This search asks which share of Ge replaced by Sn gives SiGe3 (P-4m2) a lattice parameter a of 4.35 Å, within 0.02 Å. The calculations are done with PBEsol in the unnamed plane-wave code. Runs can be done at 0, 33.3, 66.7, 83.3 and 100 %, but not at any setting in between or beyond.

We start at 100 % and get 4.42 Å. The value from the first run, taken at one end of the settings, is too high. Settings on one side are all that is left to try. Next comes 83.3 %, giving 4.35 Å. That falls close enough to 4.35 Å, and the search is done.